We want to know at which strain along [010] under uniaxial stress the volume per atom of AlGa3In2P6 (Cm) comes to 21.487 Å³, allowing 0.030 Å³ either way. PET-OMAD-S calculations in UPET will tell us. You can only run the calculation at the following settings: -3, -1.5, 0, +1.5 and +3 %.

We start at 0 % and get 21.843 Å³. So far the value is too high. Since stretching a crystal usually gives it more volume, the next run uses -3 %, which gives 21.506 Å³. We are within the tolerance now, so the search stops here after two runs.